This search seeks the biaxial strain in the (001) plane for which the in-plane stress of Al2SbAs (P-4m2) equals -1.861 GPa within 0.200 GPa. All runs are PBE calculations in SIESTA 5.4.2. Only the settings -2, -1, +1 and +2 % are available for calculation.

At +1 %, the first run yields 0.882 GPa.

The search has so far given a value that is too high. We used the fact that more stretching needs more tensile stress to choose the next setting. That setting is -2 %. The result is -1.945 GPa.

The target is met within the tolerance. The search ends with this run.

Exactly -1.861 GPa corresponds to about -1.91 % when interpolated between the runs.